## Finding a crystal with a given formation energy among crystals that contain chlorine

We have 13 crystals that contain chlorine and want the one with a formation energy of -1.721 eV/atom, allowing 0.060 eV/atom. The formation energy is calculated with PBEsol in CP2K 2026.2 for one candidate at a time.

Earlier calculations give the volume per atom of each candidate, listed in the table below.

```
candidate    structure  volume per atom (Å³)
MnInCl3            R3m                24.308
Ca3PCl3          Pm-3m                25.513
Sr3PCl3          Pm-3m                30.484
SrTaP2Cl          Ima2                22.974
K4I3Cl           Pm-3m                41.112
Ta2Au2P3Cl3       Amm2                18.589
Mg3PCl3          Pm-3m                20.070
SnPbPCl            R3m                27.282
LiClO4        P4_2/nmc                13.963
Cs4GeSnCl12       R-3m                30.962
Cs2TeBr5Cl        I4mm                35.724
KH2BrCl2O           Pc                25.287
Cs4NbGaCl12       R-3m                30.199
```

To choose the next candidate, we use a trend seen in earlier results for crystals that contain chlorine: those with a larger volume per atom mostly have a lower formation energy. First we calculate KH2BrCl2O and obtain -1.148 eV/atom. We need a lower result, which points to a larger volume per atom. Cs4GeSnCl12, with 30.962 Å³, gives -1.561 eV/atom. The last two results, joined by a straight line, point to a volume per atom of about 33.161 Å³. Among those left, Cs2TeBr5Cl is closest at 35.724 Å³. It gives -1.298 eV/atom. Cs2TeBr5Cl does not follow the rule of thumb and moves us away from the target. The volume per atom is only a rough guide, so we carry on. Since we are above the target, we move to a larger volume per atom and try K4I3Cl, with a volume per atom of 41.112 Å³. This gives -1.738 eV/atom. K4I3Cl meets the target with -1.738 eV/atom, after four runs.